Using PET-MAD-S 1.6 in UPET, I searched for the pressure that gives AlRh (CsCl type) a change in volume per atom of −2.8 %, within 0.2 %. My calculations cover 2.5, 5, 7.5 and 10 GPa and nothing else.

The first run, at 7.5 GPa, gives −3.9 %. Too low so far. Since a single run does not fix the direction, I run at 10 GPa as well and get −5.1 %. A straight line through the last two runs reaches the target at about 5.2 GPa. The nearest available setting is 5 GPa, which gives −2.7 %. It meets the target of −2.8 % within the tolerance, so I made no further runs.